The task is to find the biaxial strain in the (001) plane at which TiWO5 (Pm) has an in-plane stress of -4.51 GPa, to within 0.90 GPa. I use r2SCAN in VASP for the runs. Calculations can be run at -2, -1, +1 and +2 %, but not at values in between or beyond these.

The first run, at +2 %, gives 9.33 GPa.

The value so far is too high. Since more stretching needs more tensile stress, I moved to +1 %, which gave 4.78 GPa.

From the last two runs, a linear estimate gives roughly -1.0 %. I use -1 %, as close as the settings allow, and get -4.84 GPa.

That is within the tolerance, so the search stops here.

All runs described so far are summarized below, listed in the order they were made.

```
strain (%)  in-plane stress (GPa)
2                            9.33
1                            4.78
-1                          -4.84
```